The question is at which pressure the maximum zone-centre phonon frequency without LO shift of HfTa3C4 (Pm-3m) reaches 659.71 cm⁻¹, within 1.00 cm⁻¹. I answer it with PBE calculations in VASP. The protocol allows runs at 0, 2.5, 5 and 7.5 GPa and at no other settings.

I begin with a run at 7.5 GPa and obtain 666.04 cm⁻¹. I began at the extreme setting of the range. That result was above the target, which leaves only the settings on one side. With 5 GPa I get 659.39 cm⁻¹. This is within the tolerance, so I stop here.